### Effective electron mass screening of crystals that contain germanium

The task is to find which of 10 crystals that contain germanium has an effective electron mass of 0.22 mₑ, within 0.02 mₑ. We calculate the effective electron mass one candidate at a time with PBEsol in GPAW. The crystal structures come from an earlier relaxation with PBE.

The following table gives the band gap of the candidates, taken from earlier calculations.

```
candidate  structure  band gap (eV)
Si3GeO8         P2/m           3.48
Y2SiGeO7          Cm           4.32
Ge2CSO            Cc           1.54
SiGeO4          P321           3.68
SiGeO4           I-4           4.62
Ge3SnO8         Cmmm           0.55
Ge2Se3S           C2           1.69
GePb2SeS2       P3m1           0.45
GeO2          C222_1           3.25
Hf2GeO6           C2           4.32
```

For crystals that contain germanium, earlier results link a larger band gap to a larger effective electron mass in most cases, and the search follows this trend. The search begins with SiGeO4 (I-4). Its effective electron mass comes out at 0.56 mₑ. To bring the value down, we pick a crystal with a smaller band gap, Ge2Se3S at 1.69 eV. It gives 0.92 mₑ. The result for Ge2Se3S moves away from the target, against the rule of thumb, so band gap is not the only factor. The search continues. To bring the value down, we pick a crystal with a smaller band gap, GePb2SeS2 at 0.45 eV. It gives 0.21 mₑ. This crystal fits the target of 0.22 mₑ, and the search stops here.